Screening of crystals of space group C2/m for a chosen band gap

Goal: a band gap of 0.5 eV (tolerance 0.1 eV) among 15 crystals of space group C2/m. Method: AM05 in Quantum ESPRESSO, one candidate per run. I took the structures from an earlier relaxation at the PBEsol level. Known mean atomic mass of the candidates:

| candidate | mean atomic mass (u) |
|---|---|
| MgSiO3 | 20.08 |
| AlCo2CuO4 | 34.05 |
| MgGeO3 | 28.99 |
| Pd3Bi2Se2 | 127.88 |
| Ta2Nb2CN3 | 75.22 |
| VO2 | 27.65 |
| K4AgAuP2 | 65.40 |
| LiAg7O4 | 68.84 |
| TaWC2 | 97.20 |
| Sr2HfSnN4 | 66.06 |
| Bi4PIO4 | 105.78 |
| Sr2ZrHfN4 | 62.62 |
| Sc2Ti2O7 | 27.06 |
| Na7LiO4 | 19.32 |
| Zr2HfSiO8 | 43.08 |

Earlier results for crystals of space group C2/m show that those with a higher mean atomic mass mostly have a smaller band gap. I use this to guide the choice.

1. My first calculation was for MgGeO3. It gave 2.9 eV.
2. Since the value exceeds the target, I took Ta2Nb2CN3, whose mean atomic mass is higher at 75.22 u. The result was 0.0 eV.
3. By a linear estimate from the last two results, the target corresponds to a mean atomic mass near 67.25 u. The closest candidate left is Sr2HfSnN4, at 66.06 u. It gave 1.1 eV.
4. Linear estimate: mean atomic mass of about 71.06 u. Nearest remaining candidate: LiAg7O4, 68.84 u. Result: 0.5 eV.

This crystal is the one I was looking for.